Search among crystals with the cubic perovskite structure for a wanted elastic constant C11

This search went through 12 crystals with the cubic perovskite structure to find one with an elastic constant C11 of 328 GPa, within 10 GPa, with the elastic constant C11 obtained for each candidate in turn from CHGNet 0.3.0 calculations in the chgnet package.

We started from the mean nearest-neighbour distance of the candidates, which earlier calculations had already provided, as given below.

```
candidate  mean nearest-neighbour distance (Å)
MgSnO3                                  2.1813
SrZrO3                                  2.2728
BaSnO3                                  2.2673
MgTaO3                                  2.1700
CsSnF3                                  2.5801
BaTaO3                                  2.2372
CaSnO3                                  2.2018
SrNbO3                                  2.2131
BaNbO3                                  2.2484
CsGeI3                                  3.2578
SnPbO3                                  2.2342
CsGeBr3                                 3.0320
```

Among crystals with the cubic perovskite structure, earlier results indicated that the elastic constant C11 was mostly lower where the mean nearest-neighbour distance was larger. The search was guided by this.

1. The search began with SrNbO3. Its elastic constant C11 was calculated as 282 GPa.
2. Since the value was too low, the next candidate had a smaller mean nearest-neighbour distance. This was MgTaO3, with a mean nearest-neighbour distance of 2.1700 Å, and it gave 342 GPa.
3. The result was above the target, and we moved to a larger mean nearest-neighbour distance with CaSnO3 (2.2018 Å), which gave 328 GPa.

This was the crystal in question, found after three runs.